For Zr5HfCN5 (P3m1), we search for the strain along [1-100] under uniaxial stress that gives a volume per atom of 11.97 Å³, with a tolerance of 0.01 Å³. The calculations use PBEsol in VASP. Calculations are limited to this set: -1.5, 0, +1.5 and +3 %.

The first setting is 0 %, which gives 11.89 Å³. It helps to remember that stretching a crystal usually gives it more volume. Our value is too low, so +3 % is the next setting on the right side, and it gives 12.07 Å³. Drawing a straight line through the last two results, the target lies near +1.3 %. The nearest available setting, +1.5 %, gives 11.97 Å³. This is within the tolerance of the target, so the search stops here.